# What pressure brings LaYGa2O6 (P4/mmm) to the wanted mean nearest-neighbour distance

Problem: find the pressure for which the mean nearest-neighbour distance of LaYGa2O6 (P4/mmm) is 2.0574 Å, within 0.0020 Å. Method: calculations with PET-OMat-S, carried out in UPET. The available settings are 0, 3, 6 and 9 GPa, and no other values can be run.

Starting at 0 GPa, we obtain 2.0894 Å. It is known that pressure usually brings the atoms closer together. Since the value so far is too high, this points the search toward 3 GPa, and that setting gives 2.0781 Å. From a straight line through the two latest points, the target should be near 8.5 GPa. At 9 GPa, the nearest possible setting, we get 2.0580 Å. The result at 9 GPa, 2.0580 Å, lies close enough to 2.0574 Å. The search ends here.